An elastic constant C33 of 149.8 GPa, within 4.0 GPa, is sought among 13 crystals that contain phosphorus, calculating the candidates one by one with MACE-MPA-0 in MACE 0.3.16.

For each candidate the mean nearest-neighbour distance is known from earlier calculations and appears in the following table.

```
candidate  structure  mean nearest-neighbour distance (Å)
Ga5As4P          R3m                               2.4517
GaB2PN2        I-4m2                               1.7650
Zn4P2S        P4/mmm                               2.4733
ScBAsP           R3m                               2.1317
VMoP2          P-6m2                               2.3949
CaGeBP        P4/nmm                               2.2328
AlGaSbP          R3m                               2.4588
CaNiAuP2       I-4m2                               2.5180
MgSnAsP          R3m                               2.5227
GaIn2AsP2      I-4m2                               2.5216
In5SbP4          I-4                               2.6088
Cu4GeP10         R3m                               2.2356
Sc3PO7           R3m                               1.8050
```

The choice is guided by earlier results for crystals that contain phosphorus, in which the elastic constant C33 is mostly lower where the mean nearest-neighbour distance is larger.

The search starts with AlGaSbP, which gives 119.8 GPa. This result is too low, so a crystal with a smaller mean nearest-neighbour distance is taken next: Cu4GeP10, with a mean nearest-neighbour distance of 2.2356 Å. It gives 150.9 GPa. With this value inside the tolerance, the search is complete after two runs.